Locating the uniaxial strain along z at which AlN (zinc blende) attains a given minimum direct gap

At what uniaxial strain along z does the minimum direct gap of AlN (zinc blende) reach 3.72 eV, within 0.02 eV? We answer this with PBE calculations in the unnamed code. Runs are limited to -3, -2, -1.5, -1, 0, +0.5, +1.5, +2, +2.5 and +3 %, and no intermediate settings are available.

At −1 %, the starting point, the result is 4.04 eV. The value exceeds the target. Since one run alone does not indicate the direction, we try −2 % next and obtain 4.10 eV.

The last two results define a straight line that meets the target at about +4.33 %. At +3 %, the nearest setting available, the value is 3.67 eV. A straight line through the last two runs reaches the target at about +2.42 %. The nearest available setting is +2.5 %, which gives 3.72 eV. The target value is thus reached within the tolerance, and the search ends at this point.